### Cu3N (Pm-3m): finding the biaxial strain in the plane normal to [001] that gives a chosen band gap

The question is which biaxial strain in the plane normal to [001] gives Cu3N (Pm-3m) a band gap of 0.25 eV, to within 0.01 eV. I answered it with PBE calculations in the unnamed plane-wave code. Runs are only available at 0, +0.6, +1.2, +1.8, +2.4 and +3 %.

At 0 % the result is 0.22 eV.
+0.6 % comes next, because the first run sat at the limit of the settings and fell short, leaving only one side. It gives 0.25 eV.
This is within the tolerance, and the search is done.